We search for the biaxial strain in the (001) plane that brings the volume per atom of CsKH2F4 (I422) to 16.43 Å³ within 0.03 Å³, using PBEsol in GPAW. The setup permits calculations at 0, +0.8, +1.6 and +2.4 % and at no other settings.

The first run, at 0 %, gives 16.11 Å³. The current result is too low, and stretching a crystal usually gives it more volume. The search therefore tries +1.6 % next and obtains 16.45 Å³. This lies within the tolerance around the target of 16.43 Å³, so the search stops after two runs. An interpolation between runs puts the exact value of 16.43 Å³ near +1.506 %.